# Search for a target minimum direct gap among crystals of space group R3m

Among 16 crystals of space group R3m, a crystal is sought whose minimum direct gap equals 2.614 eV, within 0.100 eV. Each candidate is calculated in turn with PBE in Quantum ESPRESSO.

Each candidate's formation energy, from earlier calculations, appears in the table below.

| candidate | formation energy (eV/atom) |
|---|---|
| Al4GaSbAs4 | -0.3730 |
| Ca2ZrHfO6 | -3.1979 |
| Al4Ga3As7 | -0.4289 |
| Zr3Sn2Pb5O15 | -2.0401 |
| ZnGa2O4 | -1.6519 |
| Al4GaSb2As3 | -0.3171 |
| Zn3PbS4 | -0.6541 |
| GaB3Sb2P2 | 0.0947 |
| Si7Ge | 0.0088 |
| CoCuSeO | -0.3410 |
| KScPBr | -1.3033 |
| ScZn3GaO6 | -1.8801 |
| Al5Ga2As5P2 | -0.4804 |
| Zn5Te2S3 | -0.6152 |
| ScBN2 | -0.6620 |
| Y2Sc2GaN5 | -1.3820 |

Earlier results for crystals of space group R3m show that those with a higher formation energy mostly have a smaller minimum direct gap, and this guides the choice.

For the first candidate, Al4GaSb2As3, the minimum direct gap comes out as 0.348 eV. Too low a result leads to Zr3Sn2Pb5O15, a candidate with a lower formation energy (-2.0401 eV/atom). The calculation gives 2.660 eV. In total two runs were needed to find the crystal that was looked for.